For BN (Fmm2), we look for the biaxial strain in the (010) plane at which the volume per atom comes to 8.80 Å³, allowing 0.04 Å³ either way. We use LDA in SIESTA 5.4.2 for each calculation. We can only run the calculations at the following settings: 0, +1.5, +3 and +4.5 %. Values in between are not available.

At 0 %, the first calculation gives 8.53 Å³. So far the value is too low. Here some physics helps: stretching a crystal usually gives it more volume. Following that, we try +1.5 % and get 8.79 Å³. This falls within the tolerance, so the search is finished.